The aim is to find which of 13 films with (110) faces that contain ruthenium has a work function of 4.151 eV to within 0.040 eV. Candidates are taken one at a time and calculated with PBE in VASP. Earlier calculations provide the mean nearest-neighbour distance of every candidate, as summarized in the following table.

```
candidate          crystal structure                     film  mean nearest-neighbour distance (Å)
Ru(110)                            –   9 Å, Ru at the surface                                2.588
Al2Ru(110)                    I4/mmm                    4.5 Å                                2.582
ScZrRu2(110)                       –   9 Å, Zr at the surface                                2.730
Ni2RuSi6(110)                   Immm                    9.5 Å                                2.349
ScRu(110)                          –   9 Å, Sc at the surface                                2.725
FeRu(110)                          –   8 Å, Ru at the surface                                2.452
Li5Ga6Ru5Ge4(110)                  –  11 Å, Ge at the surface                                2.586
Al2CoRu(110)                 Heusler                   10.4 Å                                2.517
AlGaCoRu(110)                   P4mm                    8.4 Å                                2.490
AlAgRhRu(110)                  F-43m                    8.7 Å                                2.597
NiRu(110)                     P4/mmm                    5.5 Å                                2.538
Ti2RuRe(110)                 Heusler                    8.8 Å                                2.626
Hf2NiRu(110)                  P4/mmm                    9.1 Å                                2.635
```

In films with (110) faces that contain ruthenium, as earlier results show, the work function mostly decreases as the mean nearest-neighbour distance becomes larger. This served as our guide in the search.

First we calculate Ru(110) and obtain 4.333 eV.

Too high, so we move to a larger mean nearest-neighbour distance. The candidate Hf2NiRu(110) has 2.635 Å and gives 4.137 eV.

That matches the target of 4.151 eV, and the search stops after two runs.